**The density of ZrHfTiN3 (P3m1) as a function of strain along [0001] under uniaxial stress**

At which strain along [0001] under uniaxial stress does the density of ZrHfTiN3 (P3m1) reach 8.937 g/cm³, within 0.007 g/cm³? We answered this with calculations using PET-MAD-S 1.6 in UPET 0.3.1. Calculations are available only at -2, -1, 0, +1 and +2 %, so the answer is limited to these settings.

A first calculation at −2 % yields 9.005 g/cm³. So far the result is too high. Because stretching a crystal usually lowers its density, the search continued with −1 % and obtained 8.969 g/cm³. A straight line through the last two runs reaches the target at about −0.1 %. The nearest available setting is 0 %, which gives 8.934 g/cm³. This is within the tolerance, which ends the search after three runs.

All of these runs are collected in the following table in the order in which they were carried out.

```
strain (%)  density (g/cm³)
−2                    9.005
−1                    8.969
0                     8.934
```